Among 10 crystals that contain silver, I looked for one with an elastic constant C33 of 55.75 GPa, give or take 8.00 GPa. Each candidate was calculated separately with r2SCAN in the unnamed code. These are the volume per atom values from earlier calculations, one per candidate:

| candidate | structure | volume per atom (Å³) |
|---|---|---|
| TiAlAg2 | P4/mmm | 16.6 |
| TiAgIr2 | P4/mmm | 14.9 |
| Ag2AuSn | P3m1 | 19.5 |
| AlAg | R-3m | 16.4 |
| AgRh3 | P4/mmm | 14.6 |
| GaAg2BTe4 | I-4 | 27.5 |
| Ag3IBr2 | P-3m1 | 25.7 |
| GaCuAg | P3m1 | 15.0 |
| LiAgB2C2 | P-3m1 | 8.8 |
| InAgSe2 | R-3m | 22.6 |

Looking at earlier results for crystals that contain silver, those with a larger volume per atom tend to have a lower elastic constant C33. I used that to pick candidates. The first calculation is for GaCuAg. It gives 178.24 GPa. Since the result is above the target, I picked a crystal with a larger volume per atom, InAgSe2 with 22.6 Å³, and got 89.94 GPa. A straight line through the last two results puts the target at a volume per atom of about 25.5 Å³. Of the candidates left, Ag3IBr2 is closest (25.7 Å³), and it gives 52.57 GPa. This one meets the target of 55.75 GPa, so the search ends here after three runs.